The task is to pick out, from 14 crystals that contain platinum, one with a volume per atom of 24.39 Å³ within 0.30 Å³. The candidates are calculated singly with PBE+D3(BJ) in GPAW. Each candidate's mean atomic mass is known in advance, and the list is below.

```
candidate   structure  mean atomic mass (u)
Pt3Se4S2           R3                107.25
TiPtS4           P3m1                 61.86
PtSn2Te6        P-3m1                133.12
Pt3Te2Se3S       P3m1                123.27
PtPb2          I4/mmm                203.16
TiPt2Se6        P-3m1                101.32
Ti2Pt3Se9S       P3m1                 94.92
PtSb2           P-3m1                146.20
PtSnSe4         P-3m1                104.95
NbPtTe4          P2/m                133.06
VPt3Se8         P-3m1                105.66
PtSnSe4          C2/m                104.95
TaPtTe4          P2/m                147.74
VPt2Te6          C2/m                134.08
```

Among crystals that contain platinum, a higher mean atomic mass has mostly gone with a larger volume per atom in earlier results, so that is our guide here. Starting with Pt3Se4S2, we get a volume per atom of 18.89 Å³. The result is below the target, so the next pick has a higher mean atomic mass. That is TaPtTe4, with 147.74 u, and it gives 25.82 Å³. The straight line through the last two results reaches the target at a mean atomic mass of about 139.38 u, so VPt2Te6, with 134.08 u, is next. It comes out at 24.46 Å³. That matches the target of 24.39 Å³, so this crystal is our answer and the search is done.